Calculations with PBEsol in Quantum ESPRESSO, made one candidate at a time, are used to find which of 13 films that contain nickel reaches a maximum atomic spin moment of 3.1 μB, within 0.1 μB. Here are the candidates alongside their density of states near the Fermi level, as found in earlier calculations.

| candidate | crystal structure | film | DOS within 0.2 eV of the Fermi level (states/eV per atom) |
|---|---|---|---|
| Mn2Ni5W3(110) | – | 9 Å, Mn at the surface | 0.96 |
| MnNiSb(110) | half-Heusler | 4.1 Å | 0.65 |
| FeNiPt(11-20) | P3m1 | 6.6 Å | 0.97 |
| Ni2CuPt(110) | – | 8 Å, Cu at the surface | 1.45 |
| NiCu(001) | C2/m | 8.5 Å | 1.21 |
| AlFeCoNi(110) | P4mm | 8.1 Å | 0.57 |
| CoNiRu2(110) | Pmmm | 8.4 Å | 1.37 |
| CoNiB(110) | Fmmm | 3.6 Å | 1.10 |
| FeNi(11-20) | R-3m | 4.9 Å | 1.05 |
| Fe2Ni(0001) | CdI2 type | 4.8 Å | 0.95 |
| Ni2Pt(110) | I4/mmm | 7.5 Å | 1.70 |
| FeNi3(111) | Cu3Au type | 4.0 Å | 1.18 |
| MnNi2Sn(110) | Heusler | 4.2 Å | 0.72 |

Among films that contain nickel, a higher density of states near the Fermi level has usually gone together with a smaller maximum atomic spin moment. That pattern steers the search.

First up is Mn2Ni5W3(110): its maximum atomic spin moment comes out at 3.5 μB. The last result is too high. Going to a higher density of states near the Fermi level means CoNiB(110), with 1.10 states/eV per atom, and its result is 1.2 μB. Joining the last two results with a straight line gives a density of states near the Fermi level of about 0.98 states/eV per atom for the target, and among the remaining crystals FeNiPt(11-20) (0.97 states/eV per atom) lies nearest. Its result is 3.0 μB. The search ends with FeNiPt(11-20), which gives 3.0 μB and so meets the target, after three runs.